We are looking for a crystal among 12 crystals with the wurtzite structure whose bulk modulus is 169.14 GPa, to within 5.00 GPa. Each candidate is calculated with LDA in SIESTA, one after the other.

For each candidate, the volume per atom is known from previous calculations, as listed below.

<table>
<tr><th>candidate</th><th>volume per atom (Å³)</th></tr>
<tr><td>HgTe</td><td>34.4</td></tr>
<tr><td>InAs</td><td>27.8</td></tr>
<tr><td>AgH</td><td>10.5</td></tr>
<tr><td>HfN</td><td>14.1</td></tr>
<tr><td>MgSe</td><td>25.8</td></tr>
<tr><td>InP</td><td>25.1</td></tr>
<tr><td>AgI</td><td>32.7</td></tr>
<tr><td>MgTe</td><td>32.9</td></tr>
<tr><td>InN</td><td>15.3</td></tr>
<tr><td>BP</td><td>11.5</td></tr>
<tr><td>MgS</td><td>22.4</td></tr>
<tr><td>GaAs</td><td>22.4</td></tr>
</table>

Among crystals with the wurtzite structure, a larger volume per atom has mostly gone together with a lower bulk modulus in earlier results. That trend helps decide which candidate to try next.

The search begins with InAs, with a bulk modulus of 59.98 GPa.

The target lies higher, so we went to a crystal with a smaller volume per atom: BP, at 11.5 Å³, which gives 171.72 GPa.

This crystal meets the target within the tolerance, so no further candidates were needed after two runs.